## Matching a desired band gap within a set of crystals of space group R3c

Among 9 crystals of space group R3c, I looked for one with a band gap of 5.369 eV within 0.100 eV, calculating the band gap with HSE06 in the unnamed code for one candidate at a time.

The volume per atom of every candidate is known from earlier calculations and is given in the following table.

| candidate | volume per atom (Å³) |
|---|---|
| ScCrO3 | 10.48 |
| ZnSnO3 | 11.22 |
| CdSnO3 | 12.34 |
| YInO3 | 13.53 |
| ZnSiO3 | 8.35 |
| LiTaSe3 | 21.98 |
| LiTaO3 | 10.51 |
| ZnGeO3 | 9.46 |
| CrBiO3 | 11.91 |

Within crystals of space group R3c, earlier calculations show that the band gap mostly moves against the volume per atom, such that a larger volume per atom means a smaller band gap. The search followed this trend.

I started the search with LiTaSe3, whose band gap came out as 1.347 eV.

Since the result is below the target, the next candidate was LiTaO3, with a smaller volume per atom of 10.51 Å³. This gave 5.414 eV.

The crystal thus meets the criterion, and the search was complete after two runs.